Finding the pressure that gives GeTeO4 (Cmmm) a chosen lattice parameter c

At which pressure does the lattice parameter c of GeTeO4 (Cmmm) reach 3.0410 Å, to within 0.0040 Å? Calculations with PBEsol in GPAW 26.7.0 are used to find out. A run may be requested at 0, 5, 10, 15 and 20 GPa, but not at any other setting.

The first run, at 20 GPa, gives 3.0214 Å. As things stand the result is too low. We know that pressure usually shortens the lattice parameters, and this points towards 10 GPa. That setting gives 3.0564 Å. The last two points, joined by a straight line, reach the target at about 14.4 GPa. The closest available setting, 15 GPa, gives 3.0385 Å. This is within the tolerance of the target, and the search is complete.

The table below lists every run described above, in the order in which it was carried out.

```
pressure (GPa)   c (Å)
20              3.0214
10              3.0564
15              3.0385
```